**Finding the pressure that gives SiGeO4 (Imm2) a chosen lattice parameter a**

This search looks for the pressure at which the lattice parameter a of SiGeO4 (Imm2) equals 5.434 Å, to within 0.003 Å. All runs are done with PET-OMat-S in UPET. Only 0, 2.5, 5 and 7.5 GPa are possible as settings for the runs.

At 0 GPa, the first value is 5.456 Å. The current result is too high, and pressure usually shortens the lattice parameters. The search therefore continues with 2.5 GPa, which gives 5.435 Å. That meets the target within the tolerance, so the search finishes with two runs.